Among 14 crystals that contain oxygen, which one reaches a density of 4.96 g/cm³ within 0.20 g/cm³? r2SCAN+D3(BJ)-ATM calculations in the unnamed code test one candidate at a time.

Known values of the mean atomic mass for all candidates:

```
candidate             mean atomic mass (u)
Li3Al2GaO6 (C2/m)                     20.0
Ba2LaTaO6 (R-3)                       69.1
KSi2BO6 (P2_12_12_1)                  20.2
BaSrO2 (P4/mmm)                       64.2
MgHfSi2O7 (C2)                        33.7
V2O5 (C2/m)                           26.0
LaTaO4 (P2/c)                         64.0
BaZrO3 (I4/mcm)                       55.3
SrCdO2 (P4/mmm)                       58.0
CdO (P4_2/mnm)                        64.2
SiGeSn2O8 (I-4m2)                     38.8
Zr4GeO10 (Immm)                       39.8
SiO2 (P1)                             20.0
H3C4O (P2_1/c)                         8.4
```

For crystals that contain oxygen, earlier results link a higher mean atomic mass to a higher density in most cases. The choice of the next candidate follows this trend. The search starts with SiO2, which gives 1.97 g/cm³. The value is too low. With a higher mean atomic mass of 55.3 u, BaZrO3 is next and gives 6.22 g/cm³. A straight line through the two latest results gives about 44.8 u for the mean atomic mass. The nearest candidate left, Zr4GeO10 at 39.8 u, gives 6.26 g/cm³. This goes against the rule of thumb: the value for Zr4GeO10 lies further from the target. Other factors besides the mean atomic mass play a part. To lower the result, a crystal with a lower mean atomic mass is taken: V2O5 (26.0 u). Its result is 3.66 g/cm³. By a linear estimate, the target lies at a mean atomic mass of about 32.9 u. The next candidate is MgHfSi2O7, nearest at 33.7 u, with a result of 4.93 g/cm³. This crystal meets the target of 4.96 g/cm³ within the tolerance and is the one that was looked for.